# Choosing the biaxial strain in the (001) plane to tune the minimum direct gap of Ba2SrTi3O9 (Cm)

At which biaxial strain in the (001) plane does the minimum direct gap of Ba2SrTi3O9 (Cm) reach 2.397 eV, within 0.007 eV? Calculations with PBEsol in GPAW answer this. Prior to these runs, each structure was relaxed with r2SCAN. Runs are available only at -1, -0.5, 0, +0.5 and +1 %.

At 0 %, the starting value is 2.379 eV. The value is too low. With only one point, the direction is unclear, so we try +1 %, which gives 2.420 eV. From a straight line through the last two runs, the estimate is +0.44 %. The run at +0.5 %, nearest to it, gives 2.385 eV. Between the neighbouring settings +0.5 % and +1 % the result passes 2.397 eV, but neither lies within tolerance. The best available is +0.5 %, giving 2.385 eV. A linear estimate places the target at about +0.67 %.